The aim here is to find the strain along [0001] under uniaxial stress at which Al5W (P6_322) has a mean nearest-neighbour distance of 2.7646 Å, give or take 0.0020 Å, using calculations with PET-MAD-S 1.6 in UPET. Only certain settings are open to the calculations here, namely -0.8, 0, +0.8 and +1.6 %.

A first calculation at +0.8 % comes out at 2.7521 Å. Because stretching a crystal usually moves its atoms apart, a value that is too low points towards +1.6 %. Running that setting yields 2.7656 Å. Close enough to the target of 2.7646 Å, that result ends the search. Exactly 2.7646 Å would come at roughly +1.541 %, to judge by interpolating between the runs.